# Finding a crystal with a chosen transverse speed of sound among crystals of space group R3m that contain phosphorus

The target is a transverse speed of sound of 1.90 km/s, within 0.06 km/s. The candidates are 13 crystals of space group R3m that contain phosphorus. One candidate at a time is calculated with SevenNet-0 in SevenNet. The mean atomic mass of each candidate is already known. The table lists it.

| candidate | mean atomic mass (u) |
|---|---|
| In5SbAs2P2 | 90.8 |
| Al2Ga5Sb4P3 | 70.2 |
| Al2AsP | 40.0 |
| GaIn4AsP4 | 72.8 |
| Al2Ga5As6P | 63.1 |
| GaAlP2 | 39.7 |
| In4Sb2AsP | 101.1 |
| Al7Sb2As2P3 | 48.2 |
| Ga5SbP2N2 | 56.0 |
| Al5SbAs2P2 | 46.8 |
| Ga5Sb2As2P | 77.3 |
| Ga2AsP | 61.3 |
| Hf2PC | 100.0 |

The choice of candidate follows a rule for crystals of space group R3m that contain phosphorus. In earlier results, a higher mean atomic mass mostly came with a lower transverse speed of sound.

First, Ga2AsP is calculated. It gives 2.49 km/s.

The value is too high. The search moves to a higher mean atomic mass. For Ga5Sb2As2P, with 77.3 u, the result is 1.92 km/s.

This result meets the target of 1.90 km/s. The search ends with this crystal.